Among 13 crystals of four elements I want to find one with an effective electron mass of 0.456 mₑ, within 0.020 mₑ. The effective electron mass is computed with LDA in GPAW 26.7.0 for one candidate after another. Before these calculations, the structures had been relaxed with another method, namely PBE.

Here is the band gap of each candidate, as found in earlier calculations.

| candidate | structure | band gap (eV) |
|---|---|---|
| YGaIn2N4 | Cm | 0.4 |
| CaYGaO4 | I4mm | 3.7 |
| Li4PbSe2I2 | P4/mmm | 0.8 |
| MgAlInS4 | Imma | 1.5 |
| Li2AlGaO4 | C222_1 | 3.7 |
| Al2InAs2P | Imm2 | 0.9 |
| Li4AlGa3O8 | C2 | 3.4 |
| Mg2HfSiO6 | R3 | 4.7 |
| Li2NbCo3O8 | R-3m | 0.6 |
| YScAl2O6 | P-3m1 | 3.7 |
| Hf2SiSnO8 | Cmm2 | 2.6 |
| AlGa2As2P | P3m1 | 0.6 |
| MgZnSn2O6 | R3 | 1.7 |

I rely on a pattern seen earlier for crystals of four elements: those with a larger band gap mostly show a larger effective electron mass.

The first candidate is YGaIn2N4. It gives 0.098 mₑ. The result is too low. The next candidate should have a larger band gap, so I take Hf2SiSnO8, with 2.6 eV, and obtain 0.440 mₑ. The result lies within the tolerance of the target, which makes this the crystal I wanted.